**A screen of crystals that contain indium by effective electron mass**

To find which of 11 crystals that contain indium reached an effective electron mass of 0.445 mₑ, within 0.010 mₑ, candidates were calculated singly with LDA in CP2K.

Earlier calculations had already given the minimum direct gap of each candidate, as listed below.

```
candidate,minimum direct gap (eV)
ScIn2BN4 (P3m1),0.840
Sc2AlInN4 (R-3m),2.013
GaIn2P3 (Cm),0.633
Sc2AlInN4 (P-4m2),1.884
GaInSe2 (P-6m2),0.405
Sc4InN5 (R-3m),1.292
YAl2Ga2InSb6 (Cm),0.356
InGaZnO4 (R3m),1.161
K2GaInSe4 (I-42m),1.941
Al3GaIn2N6 (Cm),1.792
Sc2GaInO6 (R3),3.316
```

For crystals that contain indium, earlier results suggested that a larger minimum direct gap usually meant a larger effective electron mass, so the search followed that lead. The calculation for GaIn2P3, the first candidate, gave 0.062 mₑ. That was too low, so the next candidate had a larger minimum direct gap: Sc2GaInO6, with 3.316 eV. It gave 0.442 mₑ. With that result, the search had found its crystal after two runs.